Finding a crystal with a given maximum zone-centre phonon frequency without LO shift among crystals of space group I4/mmm

Which of 9 crystals of space group I4/mmm has a maximum zone-centre phonon frequency without LO shift of 496.8 cm⁻¹, to within 10.0 cm⁻¹? Calculations with MACE-MPA-0 in MACE, one candidate at a time, answer this. Earlier calculations give the following volumes per atom for the candidates.

```
candidate   volume per atom (Å³)
Zr3Hf2S10                  20.36
NaAgSe                     32.44
Ti2Pd                      16.00
Ta2MoSi6                   14.12
VAl3                       14.23
NbMo4                      16.52
Ca2ZnCl2O2                 16.69
ZnCd4O5                    12.99
Sr4As2O                    27.89
```

Among crystals of space group I4/mmm, a larger volume per atom has mostly gone with a lower maximum zone-centre phonon frequency without LO shift in earlier results. We use this to choose the next candidate.

Starting with NaAgSe, the result is 244.4 cm⁻¹. Too low, then, so we look for a smaller volume per atom and pick NbMo4 (16.52 Å³). The result is 206.9 cm⁻¹. Contrary to the rule of thumb, NbMo4 takes us further from the target. The volume per atom evidently does not decide everything, and we carry on. Since the value is too low, a crystal with a smaller volume per atom comes next. That is ZnCd4O5, at 12.99 Å³, and it yields 502.3 cm⁻¹. This is the crystal we were looking for, so the search ends here.